My aim in this section is to find the pressure at which In2CuPS2 (I-4m2) attains a density of 4.904 g/cm³, to within 0.020 g/cm³. The calculations were done with PBEsol, using VASP 6.6.1. Calculations are available only at the following settings: 0, 1.5, 3, 4.5 and 6 GPa.

The first run, at 0 GPa, gives 4.819 g/cm³. The search has so far produced a value that is too low. As pressure raises the density, the setting to try next is 3 GPa. Its result is 5.009 g/cm³.

On a linear estimate from the last two runs, the target lies at about 1.3 GPa. The next run was therefore at 1.5 GPa, which is as close as the settings allow, and it gives 4.917 g/cm³. The result falls within the tolerance, and three runs were enough to reach it.